I wanted to find the share of Ge replaced by As at which the density of states near the Fermi level of Si3Ge2C (Cm) reaches 0.10 states/eV per atom, within 0.01 states/eV per atom, using PBEsol calculations in the unnamed plane-wave code. I can only run calculations at the following settings: 0, 8.33, 12.5 and 25 %.

Starting point: 25 %, result 0.19 states/eV per atom.
Because the first result was too high at the extreme setting, only one side of the range is left to search. I took 8.33 % next and obtained 0.13 states/eV per atom.
That moved toward the target but fell short. Going further, to 0 %, gave 0.10 states/eV per atom.
The result lies within the tolerance of the target, so no further runs are needed.

For reference, I collect every run from this section below, in the order they were carried out.

```
share replaced (%)  DOS within 0.4 eV of the Fermi level (states/eV per atom)
25                                                                       0.19
8.33                                                                     0.13
0                                                                        0.10
```